### Searching crystals of three elements for a given volume per atom

Among 10 crystals of three elements we look for a crystal whose volume per atom is 19.6 Å³ to within 0.7 Å³. Each candidate is calculated separately with PET-MAD-S 1.6, using UPET 0.3.1. The mean atomic mass of each candidate is already known and listed below.

```
candidate          mean atomic mass (u)
In6SbN5 (Cm)                      73.39
LuZrAu4 (C2/m)                   175.68
Pb2SeS (P4/nmm)                  131.36
Ga2InAs3 (I-4m2)                  79.84
HfGeO4 (Cmmm)                     52.52
Li2MgHg (Heusler)                 59.69
Ti4C3N (Pm-3m)                    30.19
VGe2Sb (R3m)                      79.49
Ge3SnTe4 (C2/m)                  105.88
BaCO3 (R-3c)                      39.47
```

Among crystals of three elements, earlier results show a common trend: the higher the mean atomic mass, the larger the volume per atom, in most cases. This trend directs the search.

The first candidate is Ga2InAs3. Its volume per atom comes out as 24.6 Å³.

The last value is too high. Choosing a lower mean atomic mass leads to HfGeO4, with a mean atomic mass of 52.52 u, which gives 10.9 Å³.

A linear estimate places the target near a mean atomic mass of 69.87 u. The next candidate is In6SbN5 (73.39 u), the closest of those remaining, with a result of 18.0 Å³.

Linear estimate from the last two results: the target should lie at a mean atomic mass near 78.09 u. The closest remaining candidate is VGe2Sb, with 79.49 u. Its result is 19.8 Å³.

With a result this close to 19.6 Å³, this crystal is the one looked for, and the search is complete.